Screening of crystals of four elements for a given effective hole mass

From a set of 12 crystals of four elements, a crystal with an effective hole mass of 1.755 mₑ, within 0.090 mₑ, is to be found. For this, PBE calculations in CP2K are carried out on one candidate after another. The underlying structures are those obtained from an earlier relaxation with PBEsol.

The table below lists the band gap of each candidate, as obtained in earlier calculations.

| candidate | structure | band gap (eV) |
|---|---|---|
| Y2TaNbO8 | P-1 | 3.5 |
| Li2WSnS6 | R3 | 0.6 |
| ScTaPb2O6 | Imm2 | 2.8 |
| GePbTeS | R3m | 0.4 |
| Na2AlCoO4 | C2/m | 1.3 |
| Si2GeSnO8 | Pm | 2.2 |
| LaLuTa2O8 | C2 | 4.0 |
| Al4GaInAs6 | P3m1 | 0.7 |
| HfPbBi2O6 | Pmm2 | 0.8 |
| Y5ScTa2O14 | C2/m | 3.5 |
| CaZnCd2O4 | P3m1 | 0.5 |
| Zr2HfTiO8 | I-42m | 3.4 |

For crystals of four elements, the effective hole mass is mostly larger where the band gap is larger, according to earlier results. This relation informs the selection. The first crystal taken up is Si2GeSnO8, and its effective hole mass is found to be 1.472 mₑ. To bring the result up, a candidate with a larger band gap is needed. The next calculation is for ScTaPb2O6, with a band gap of 2.8 eV, and gives 0.546 mₑ. Against the expected tendency, ScTaPb2O6 takes the result further from the target. The band gap evidently does not determine the outcome alone, and the search goes on. Since the value falls short of the target, the next candidate should have a larger band gap. The calculation for LaLuTa2O8, whose band gap is 4.0 eV, gives 2.071 mₑ. As the value is too high, a candidate with a smaller band gap is selected, namely Y2TaNbO8, with 3.5 eV. Its result is 1.815 mₑ. This lies within the tolerance, and the crystal is accordingly the one being looked for.